Target work function: candidates among films with (100) faces

Using SIESTA 5.4.2 with optB88-vdW, we calculate the work function of 9 films with (100) faces one by one until one comes to 3.972 eV, within 0.040 eV. Earlier calculations already provide the mean nearest-neighbour distance for every candidate, listed here.

| candidate | crystal structure | film | mean nearest-neighbour distance (Å) |
|---|---|---|---|
| NiSi(100) | Pnma | 10.3 Å | 2.302 |
| InAg3(100) | I4/mmm | 6.3 Å | 2.931 |
| CuAgO(100) | P4_322 | 8.8 Å | 1.938 |
| Ni2SiGe(100) | Pmn2_1 | 10.2 Å | 2.311 |
| TiMoSi2(100) | P2_1/m | 9.7 Å | 2.527 |
| TiVNiGe(100) | Pmn2_1 | 4.2 Å | 2.392 |
| SnSb(100) | I-4m2 | 6.1 Å | 3.139 |
| CdAg2(100) | Immm | 9.1 Å | 2.906 |
| IrTe2(100) | C2/m | 10.1 Å | 2.646 |

Among films with (100) faces, a larger mean nearest-neighbour distance has mostly gone with a smaller work function in earlier results, and the search uses this as a guide.

First, CuAgO(100): the result is 5.556 eV. Since the value is above the target, we turn to InAg3(100), with a larger mean nearest-neighbour distance of 2.931 Å. It returns 4.191 eV. A straight line through the last two results puts the target at a mean nearest-neighbour distance of about 3.090 Å. Of the remaining candidates, SnSb(100) comes nearest (3.139 Å), and it gives 3.985 eV. With this, the crystal that was looked for is found.